A target Fermi velocity of 7.19 ×10⁵ m/s for WMo (Imma), within 0.01 ×10⁵ m/s, is approached by varying the strain along [010] under uniaxial stress, with each run computed using WC in Elk. The geometries used here were obtained from an earlier relaxation with PBEsol. Calculations were restricted to -2.4, -1.2, 0, +1.2 and +2.4 %.

The first run, at +1.2 %, gives 7.08 ×10⁵ m/s.

A value below the target is obtained, so a second point is required to establish the trend. At -1.2 %, 7.19 ×10⁵ m/s results. The result falls within the tolerance, and the search was terminated at this point.